Task: among 8 sheets that contain iodine, find one with a density of states near the Fermi level of 1.16 states/eV per atom, within 0.01 states/eV per atom. The density of states near the Fermi level is calculated one candidate at a time with LDA in SIESTA 5.4.2.

Earlier calculations give the mean nearest-neighbour distance of each candidate:

```
candidate                       form  mean nearest-neighbour distance (Å)
YCI                     single layer                                2.234
TaInPI                  single layer                                2.585
ScPd5I2                     2 layers                                2.713
CrPI       parallel, P over a hollow                                2.465
Y2C2IBr                     2 layers                                2.195
FeI2                        2 layers                                2.756
NbWI2N2                     2 layers                                2.296
WIN                     single layer                                2.301
```

Earlier results for sheets that contain iodine show that a larger mean nearest-neighbour distance mostly goes with a higher density of states near the Fermi level. This guides the choice.

A first run on ScPd5I2 returns a density of states near the Fermi level of 0.47 states/eV per atom. Too low. A crystal with a larger mean nearest-neighbour distance comes next: FeI2, at 2.756 Å. It gives 1.16 states/eV per atom. This is the crystal that was looked for.